The density of SeC2S2N2 (Pnma) as a function of pressure

Using HSE06+D3(BJ) in the unnamed code, we looked for the pressure at which the density of SeC2S2N2 (Pnma) comes to 2.47 g/cm³, allowing a deviation of 0.02 g/cm³. Calculations are available only at 0, 0.5, 1 and 1.5 GPa, so the answer is limited to these settings.

At 0 GPa, the starting point, the result is 2.42 g/cm³. So far the result is too low. Because pressure raises the density, the search continued with 0.5 GPa and obtained 2.51 g/cm³. No setting meets the tolerance. The target of 2.47 g/cm³ lies between the results at the neighbouring settings 0 GPa and 0.5 GPa, but neither is close enough. The nearest is 0.5 GPa, with 2.51 g/cm³, and a straight line between the two results reaches the target at about 0.28 GPa.